The question was at which number of layers the electron affinity of HfSe2 (CdI2 type) comes to 5.09 eV, within 0.01 eV. I answered it by calculations with PBE in GPAW. The structures were not relaxed in these calculations but had been relaxed with PBE+D3(BJ) before. As it stands, we can compute results at 1, 2, 3 and 4 layers and at no other settings.

The starting point was 2 layers, where the result was 5.03 eV. The result is too low, but a single run cannot indicate the direction. A second run at 1 layer gave 4.95 eV.

Since the last step led away from the target, I went to the other side, to 3 layers, obtaining 5.06 eV. The last step went the right way but not far enough, so I went further, to 4 layers. It gave 5.08 eV. With this result the target is met within the tolerance, after four runs.